We want to find the share of S replaced by Se at which Sc4S3O3 (R32) has a Debye temperature of 442.03 K, within 6.00 K. The runs are done with SevenNet-l3i5 in SevenNet 0.13.0. Keep in mind that calculations are available only at 0, 33.3, 66.7 and 100 %, so the answer has to be one of these settings.

The calculation at 33.3 % comes out at 390.11 K. This is too low, and one run does not tell us which way to go. A second run at 100 % gives 314.04 K. The last step went the wrong way, so we try 0 %, on the other side. This gives 440.27 K. This meets the target of 442.03 K within the tolerance, so no further runs are needed.